Finding a target degree of spin polarisation near the Fermi level among crystals that contain copper

The goal is a degree of spin polarisation near the Fermi level of 33 %, within 3 %. The candidates are 10 crystals that contain copper. We calculate them one after the other with r2SCAN, using VASP 6.6.1.

Earlier calculations provide one more number per candidate, the mean nearest-neighbour distance. See the table.

```
candidate              mean nearest-neighbour distance (Å)
LiCu2F6 (P321)                                        1.87
Al2Ni2Cu3Pt3 (Pm)                                     2.55
AlCoCu (half-Heusler)                                 2.40
Co2Cu2Ag (R-3m)                                       2.50
CuF (I4/mmm)                                          2.15
Zn2CdCuO4 (P3m1)                                      1.99
MnCu2SnTe4 (I-42m)                                    2.63
CoCu3 (Fm-3m)                                         2.47
Ni2CuAg (F-43m)                                       2.53
Sr2CuWO6 (Fm-3m)                                      2.11
```

This rule holds for crystals that contain copper in earlier results: if the mean nearest-neighbour distance is larger, the degree of spin polarisation near the Fermi level is mostly lower. It guides the search.

1. For CuF, the first candidate, the degree of spin polarisation near the Fermi level is 60 %.
2. This is too high. So we pick a crystal with a larger mean nearest-neighbour distance: CoCu3, with 2.47 Å. It gives 34 %.

This matches the target of 33 %. The search ends here.